The question addressed is which pressure brings the lattice parameter a of KNbO3 (R3m) to 5.586 Å, within 0.004 Å. Answers are obtained from PET-OMAD-S calculations carried out in UPET. Calculations are available only at the following settings: 0, 2, 4 and 6 GPa.

A first calculation is made at 4 GPa and returns 5.610 Å. So far the value is too high. It is known that pressure usually shortens the lattice parameters. The search therefore moves to 6 GPa, and the result is 5.587 Å. The target of 5.586 Å is thereby met within the tolerance, and the search stops here.